Using r2SCAN in the unnamed plane-wave code, the phonon-limited resistivity at 300 K is calculated for one candidate after another, in order to find which of 12 crystals of two elements reaches 23 μΩ cm within 1 μΩ cm. For each candidate, the Drude plasma energy has already been calculated. The values are as follows.

\begin{tabular}{lr}
\hline
candidate & Drude plasma energy (eV) \\
\hline
NbB (Cmcm) & 4.930 \\
MgB2 (P6/mmm) & 7.088 \\
LiCd (Fd-3m) & 7.462 \\
NiCu2 (I4/mmm) & 6.439 \\
TiB (Cmcm) & 4.731 \\
HfC (rock salt) & 3.667 \\
WMo (Fd-3m) & 7.483 \\
Cu2Ir (CdI2 type) & 6.766 \\
V2C (CdI2 type) & 2.733 \\
Nb2C (Pnnm) & 3.809 \\
AgAu3 (I4/mmm) & 8.318 \\
PtRh2 (Immm) & 8.898 \\
\hline
\end{tabular}

The choice is guided by earlier results for crystals of two elements: where the Drude plasma energy is higher, the phonon-limited resistivity at 300 K mostly takes a smaller value. For LiCd, the first candidate, the calculation gives 8 μΩ cm. To raise the result, the search moves to a lower Drude plasma energy: V2C, with 2.733 eV, gives 23 μΩ cm. This crystal therefore satisfies the condition, and the search ends after two runs.